The aim is to find the thickness of a film with (311) faces at which CaF2 (fluorite) has a mean nearest-neighbour distance of 2.28 Å (tolerance 0.01 Å). Calculations were run with PBEsol in the unnamed plane-wave code. The available settings are limited to 6.5, 11.4, 16.3 and 21.2 Å.

The search begins at 11.4 Å, which yields 2.23 Å. As the result falls short of the target and one run cannot indicate the way to go, a further calculation is done at 6.5 Å, with a result of 2.16 Å.

Reversing direction, the next calculation is at 16.3 Å. It gives 2.26 Å. Still short of the target, though heading the right way. Continuing to 21.2 Å gives 2.28 Å. The setting 21.2 Å gives 2.28 Å, which is close enough to 2.28 Å. This concludes the search, after four runs.